Which of the 12 crystals that contain magnesium reaches a minimum direct gap of 1.18 eV, within 0.10 eV? The candidates are calculated in turn with TPSS, using VASP. Structural relaxation was carried out beforehand, with LDA.

The candidates and their known mean atomic mass are as follows.

| candidate | mean atomic mass (u) |
|---|---|
| Mg3ZnO4 (P4/mmm) | 25 |
| MgZnO2 (R-3m) | 30 |
| Mg3Cd4HgSe8 (Pm) | 85 |
| Mg2CdHg2Te5 (I-4m2) | 120 |
| Mg3ZnO4 (Pm-3m) | 25 |
| Mg3ZnO4 (R-3m) | 25 |
| Mg4SnTe2S3 (I4mm) | 57 |
| Mg2CdHg2S5 (I-4m2) | 72 |
| Mg3ZnO4 (P3m1) | 25 |
| MgPbS2 (R3m) | 74 |
| MgZnO2 (P-4m2) | 30 |
| Mg2IBr3 (P-6m2) | 69 |

Among crystals that contain magnesium, a higher mean atomic mass has mostly been found together with a smaller minimum direct gap in earlier results. The search makes use of this.

1. For Mg2CdHg2Te5, taken first, the result is 0.83 eV.
2. The value is below the target, which points to a lower mean atomic mass. Accordingly, Mg3Cd4HgSe8 (mean atomic mass 85 u) is calculated and gives 1.12 eV.

The result falls within the tolerance, and the search among the crystals stops here after two runs.